# Searching crystals of space group Amm2 for a chosen mean nearest-neighbour distance

We have 10 crystals of space group Amm2. We want one whose mean nearest-neighbour distance is 2.20 Å, give or take 0.02 Å. Candidates are calculated one by one with SevenNet-0 in SevenNet 0.13.0.

The mean atomic mass is already known for every candidate. It is listed below.

| candidate | mean atomic mass (u) |
|---|---|
| Li8TiGeO8 | 16.9 |
| BaSr3HF7 | 44.5 |
| Sr2HfPbO6 | 65.7 |
| MnFeB2 | 33.1 |
| ZrTiSn2O6 | 47.3 |
| Cr2WB3 | 53.4 |
| Hf3Ti3Al2Ni | 88.0 |
| Al2GaBSb3N | 64.2 |
| Hf3TiO8 | 59.3 |
| PbTiO3 | 60.6 |

For crystals of space group Amm2, earlier results link mean atomic mass and mean nearest-neighbour distance. Where the mean atomic mass is higher, the mean nearest-neighbour distance is mostly larger too. That steers the search.

1. First up is ZrTiSn2O6, with a result of 1.98 Å.
2. The value falls short. We choose Al2GaBSb3N next, since its mean atomic mass, 64.2 u, is higher. It gives 2.08 Å.
3. A straight line through the last two results puts the target at a mean atomic mass of about 84.5 u. Of the candidates left, Hf3Ti3Al2Ni comes nearest, at 88.0 u, and it gave 2.68 Å.
4. Drawing a straight line through the last two results suggests a mean atomic mass of about 69.0 u. Next is Sr2HfPbO6, which comes nearest with 65.7 u. It returns 2.19 Å.

This is the crystal we were looking for.